Calculations with SevenNet-l3i5+D3(BJ) (SevenNet 0.13.0) were used to establish which biaxial strain in the (0001) plane brings the strain normal to the plane of HfSiC2 (P3m1) to 2.07 %, with a tolerance of 0.20 %. At -1.6, -0.8, +0.8 and +1.6 %, and at no other setting, runs could be performed.

At +1.6 %, the initial value is -2.33 %. It is known that a crystal that is stretched in a plane usually gets thinner across it. With the current value too low, +0.8 % is chosen next and yields -1.12 %. From a straight line through the two most recent results, the target should be met at roughly -1.31 %. At -1.6 %, the nearest available setting, the result is 2.01 %. The result meets the target of 2.07 % within the tolerance, which ends the search.

The table below collects every run from the preceding text, in the order of execution.

\begin{tabular}{lr}
\hline
strain (\%) & normal strain (\%) \\
\hline
1.6 & -2.33 \\
0.8 & -1.12 \\
-1.6 & 2.01 \\
\hline
\end{tabular}